Using SevenNet-0 in SevenNet, we look for the pressure that brings the density of TaNb5N6 (P-6m2) to 9.25 g/cm³, within 0.03 g/cm³. The runs can only be made at the following settings: 0, 5, 10 and 20 GPa.

The search begins with a run at 20 GPa, which gives 9.83 g/cm³. At this point the value is too high. It is known that pressure raises the density, so the search moves to 10 GPa. The result there is 9.55 g/cm³. A straight line through the last two runs reaches the target at about -0.7 GPa. The nearest available setting is 0 GPa, which gives 9.26 g/cm³. That is close enough to 9.25 g/cm³, and no further runs are needed.